For AlIn2As2P (Cm), the aim is a volume per atom of 24.736 Å³ within 0.010 Å³, reached by varying the strain along [010] under uniaxial stress. The runs use LDA in GPAW 26.7.0. Calculations are available only at the settings -0.8, 0, +0.8 and +1.6 %.

The search begins at 0 %, where the result is 24.564 Å³. Physical reasoning fixes the next step. The present value is too low, and stretching a crystal usually gives it more volume, so the search continues with +1.6 %, giving 24.731 Å³. This is within the tolerance, and the search ends after two runs.